In this part we want to find which of 9 crystals that contain sodium has a longitudinal speed of sound of 3.1 km/s, within 0.1 km/s. The longitudinal speed of sound is calculated for one candidate at a time with SevenNet-0 in SevenNet. The known mean atomic mass values of the candidates are these:

```
candidate     structure  mean atomic mass (u)
Na3LiH8Cl4O4       C2/m                 14.49
CsNaPb2F6            R3                 68.43
Na2FeCoO4         P-3m1                 28.09
NaAgS              Pnma                 54.31
Na6BiP            P-6m2                 47.24
NaLi7HfO6            P1                 23.07
Na3InO2            Pmmm                 35.96
NaLiTa2O6          Cmmm                 48.78
Na2NbSbO6           R-3                 35.66
```

Previous results for crystals that contain sodium suggest that the mean atomic mass and the longitudinal speed of sound tend to move in opposite directions: a higher mean atomic mass mostly means a lower longitudinal speed of sound. We let this guide our choice.

1. The first candidate is CsNaPb2F6, and its longitudinal speed of sound comes out as 2.8 km/s.
2. This is too low, so next we tried a crystal with a lower mean atomic mass: NaAgS, whose mean atomic mass is 54.31 u. It gives 3.1 km/s.

That is close enough, so this is the one.